Screening crystals that contain nickel by mean nearest-neighbour distance

Using PBE in the unnamed plane-wave code, we calculate the mean nearest-neighbour distance of 13 crystals that contain nickel one at a time until one reaches 2.36 Å, within 0.01 Å. The mean atomic mass is known for all candidates. The table collects it.

```
candidate,mean atomic mass (u)
YNi2Ge2 (I4/mmm),70
Ni3Pd (Fm-3m),71
MgNi3C (Pm-3m),42
HfCoNiSi2 (I-4m2),70
ZrNiPtSi2 (I-4m2),80
V4Co2Ni2SiGe3 (Fmm2),57
Ni3RuSi8 (C2/m),42
MnFeNi6 (Fm-3m),58
Fe4Co3Ni (Im-3m),57
NiAgAu2 (F-43m),140
ZnNi (CsCl type),62
CoNi2Ru (C2/m),69
NiIr11 (P-6m2),181
```

Earlier results on crystals that contain nickel point to a trend: where the mean atomic mass is higher, the mean nearest-neighbour distance is mostly larger. This trend guides the choice.

1. For MnFeNi6, our first candidate, the mean nearest-neighbour distance is 2.52 Å.
2. That is too high, so we turn to a crystal with a lower mean atomic mass: MgNi3C, with 42 u. It gives 2.07 Å.
3. The value is too low. Next comes V4Co2Ni2SiGe3, whose mean atomic mass of 57 u is higher, and it gives 2.36 Å.

The result lies within the tolerance of the target, which makes this the crystal we seek.